The question here is which of 12 films that contain tin has an ionisation energy of 4.764 eV, within 0.100 eV. The ionisation energy is calculated with PBEsol in GPAW, for one candidate at a time. Before these calculations were made, the structures had been relaxed with a different method, PBE.

The band gap of each candidate is already known from earlier calculations and is listed in the following table.

```
candidate        crystal structure                    film  band gap (eV)
Si5Sn(11-20)                  P3m1         8.0 Å, H-capped           1.11
Na2ZnSnSb2(100)                  –  9 Å, Sn at the surface           0.24
SnSiO4(010)                   Cmmm                  13.0 Å           1.38
SnPbTeSe(11-20)                R3m                   8.9 Å           0.87
SiGe2Sn3C6(010)                 Cm                  15.3 Å           0.45
GeSnSb2Te5(010)                 Cm                  12.4 Å           0.58
HfSnO4(010)                 P2_1/m                   3.5 Å           2.78
SrSnN2(100)                 P4/nmm                   8.0 Å           0.16
SnO2(110)                        –  7 Å, Sn at the surface           1.46
SnF2(001)                 P4_12_12                  10.6 Å           3.17
Li2SnN2(10-11)               P-3m1                   5.1 Å           1.12
GeSnTeSe(11-20)                R3m                  19.1 Å           0.48
```

Earlier results for films that contain tin show that those with a larger band gap mostly have a higher ionisation energy as well, and this guides the choice among the candidates.

For the first candidate, SnO2(110), the ionisation energy is found to be 6.811 eV. This is too high, so a crystal with a smaller band gap comes next: SrSnN2(100), whose band gap is 0.16 eV. It gives 3.758 eV. Joining the last two results by a straight line suggests a band gap of about 0.59 eV for the target. Among the crystals not yet calculated, GeSnSb2Te5(010), with 0.58 eV, lies nearest, and its result is 4.482 eV. On a linear estimate from the last two results, the target corresponds to a band gap of roughly 0.74 eV. The closest remaining candidate is SnPbTeSe(11-20), at 0.87 eV, which yields 4.589 eV. A straight line through the last two results puts the target at a band gap of about 1.34 eV. Of the candidates left, SnSiO4(010) comes nearest, with 1.38 eV, and it gives 7.330 eV. Taking the last two results as lying on a straight line, one expects the target near a band gap of 0.90 eV. We therefore calculate Si5Sn(11-20), whose band gap of 1.11 eV is the closest left, and obtain 4.680 eV. This meets the target 4.764 eV within the tolerance, and the search among the crystals concludes after six runs.